**Finding a wanted maximum zone-centre phonon frequency without LO shift among crystals of space group R3**

The search covers 12 crystals of space group R3, with the goal of a maximum zone-centre phonon frequency without LO shift of 217 cm⁻¹ to within 5 cm⁻¹. Candidates are calculated one by one with PBE+D3(BJ) as implemented in VASP 6.6.1.

The following table summarizes the bulk modulus of the candidates, as obtained in earlier calculations.

| candidate | bulk modulus (GPa) |
|---|---|
| CdGeBr6 | 14 |
| CdGeCl6 | 15 |
| SnPbBr6 | 12 |
| CdSnBr6 | 13 |
| Sn3Se4S2 | 35 |
| Mg2SiSe6S | 30 |
| ZnGeBr6 | 17 |
| ZnSnBr6 | 15 |
| Hf3SeS5 | 39 |
| BiSbI6 | 12 |
| SnPbCl6 | 12 |
| HfCdBr6 | 13 |

Among crystals of space group R3, a higher bulk modulus has mostly gone with a higher maximum zone-centre phonon frequency without LO shift in earlier results, and the search makes use of this.

1. The calculation for BiSbI6, the first candidate, gives 151 cm⁻¹.
2. Since the result is below the target, a crystal with a higher bulk modulus is chosen next. This is ZnGeBr6, whose bulk modulus is 17 GPa, and its result is 234 cm⁻¹.
3. Because the last result is too high, the search moves to a crystal with a lower bulk modulus, namely ZnSnBr6 (15 GPa). The result is 216 cm⁻¹.

For ZnSnBr6, the result of 216 cm⁻¹ agrees with 217 cm⁻¹ within the tolerance, completing the search after three runs.